## Tuning the density of GaP (R-3m) by biaxial strain in the (0001) plane

At what biaxial strain in the (0001) plane would the density of GaP (R-3m) reach 3.908 g/cm³, within 0.010 g/cm³? Calculations with PBEsol in Quantum ESPRESSO 7.5 were used to find out. Only a fixed set of settings was available for the simulations: 0, +1.2, +2.4 and +3.6 %.

Starting at 0 %, the calculation returned 4.146 g/cm³.
With the current value too high, the search drew on a basic fact: stretching a crystal usually lowers its density. Following it, the next run was made at +2.4 % and gave 3.987 g/cm³.
Drawing a straight line through the two latest results suggested about +3.6 %. The nearest setting, +3.6 %, gave 3.906 g/cm³.
That settled it. The result lay within the tolerance, and three runs had been enough.